# Finding the strain along [001] under uniaxial stress for a target minimum optical phonon frequency in TiAl3 (I4/mmm)

This search concerns TiAl3 (I4/mmm) and its minimum optical phonon frequency. The target is 202.60 cm⁻¹, with a tolerance of 0.50 cm⁻¹. The setting to vary is the strain along [001] under uniaxial stress, and the runs use r2SCAN in the unnamed plane-wave code. The available settings are limited to -0.8, 0, +0.8 and +1.6 %.

We begin with a run at 0 %. This gives 206.30 cm⁻¹. The result is above the target. A single run gives no direction. So a second run follows at +1.6 %, and it gives 199.27 cm⁻¹.

The last two runs define a straight line. That line meets the target at about +0.84 %. The next run is at the nearest available setting, +0.8 %, and gives 202.73 cm⁻¹. That meets the target of 202.60 cm⁻¹. No further runs are needed.

The runs described above are summarized in the next table. Their order is the order in which they were made.

| strain (%) | min. optical phonon at Γ (cm⁻¹) |
|---|---|
| 0 | 206.30 |
| 1.6 | 199.27 |
| 0.8 | 202.73 |